Matching a prescribed minimum direct gap within a set of crystals of space group P3m1

Which of 15 crystals of space group P3m1 has a minimum direct gap of 2.017 eV, within 0.100 eV? I calculate the minimum direct gap candidate by candidate with HSE06@PBE in GPAW 26.7.0. All structures used here had first been relaxed with PBEsol. The mean atomic mass is already known for each candidate:

| candidate | mean atomic mass (u) |
|---|---|
| Li3Ag3BrCl5 | 50 |
| MgCd5Te6 | 113 |
| Si5GeC6 | 24 |
| Cd4Pb2Te3Se3 | 124 |
| ZnBeCdTe3 | 95 |
| MgZnHg2S4 | 77 |
| BeCd2Te2Se | 95 |
| ZnCd3Se2S2 | 78 |
| Mg3Se2S | 44 |
| Y3AlN4 | 44 |
| Mg2Cd4SeS5 | 61 |
| AlB3P2N2 | 19 |
| Hf2Cd3SnO9 | 64 |
| CaInAs | 77 |
| Cs3BiSbBr9 | 103 |

Guide for the search: among crystals of space group P3m1, earlier results show that a higher mean atomic mass mostly comes with a smaller minimum direct gap. I begin with MgCd5Te6 and obtain a minimum direct gap of 1.691 eV. With the result below the target, I go to a lower mean atomic mass and calculate ZnBeCdTe3 (95 u). It gives 2.066 eV. This crystal is the one I was looking for, so the search ends here.